Which strain along [001] under uniaxial stress gives BaSrZrSnO6 (F-43m) the band gap we want

Here's the question. At what strain along [001] under uniaxial stress does the band gap of BaSrZrSnO6 (F-43m) reach 4.20 eV, within 0.01 eV? We answer it with PBEsol calculations in the unnamed code. Runs are possible at -1.5, 0, +1.5 and +3 %. That's the full list.

The first run is at 0 %, and it gives 4.31 eV. That's too high. One run doesn't tell us which way to go. So we try -1.5 % next. It gives 4.39 eV. The straight line through the last two results reaches the target near +2.1 %. So next is +1.5 %, the closest we have. That gives 4.20 eV. That is inside the tolerance. We end the search after three runs.